This section asks what strain along [001] under uniaxial stress brings the band gap of SiGeO4 (I4_1md) to 5.67 eV. A tolerance of 0.01 eV applies, and the calculations use PBE0@PBE in GPAW 26.7.0. The atomic positions and cell shapes had been optimised with PBEsol in advance. Calculations are available only at 0, +0.75, +1.5 and +2.25 %.

A first run at 0 % gives 5.76 eV.

The first run used an extreme setting, and its value was too high. Only settings on one side therefore remain. The next run uses +0.75 %. It gives 5.67 eV. With this value the target is reached within the tolerance. The search is complete.